At which biaxial strain in its plane does the band gap of Sb2TeSe2 (single layer) reach 0.97 eV, within 0.02 eV? We answer this with HSE06@PBE calculations in GPAW. Geometries were taken from an earlier relaxation with PBE. We can only run the calculations at 0, +1.5, +3 and +4.5 %.

First run: 0 %, giving 1.11 eV.

After a first run at the end of the range that came out too high, only one direction is left. +3 % gives 0.83 eV.

A linear estimate from the last two runs points to about +1.5 %. We run the nearest setting, +1.5 %, and get 0.96 eV.

The result meets the tolerance. We stop here.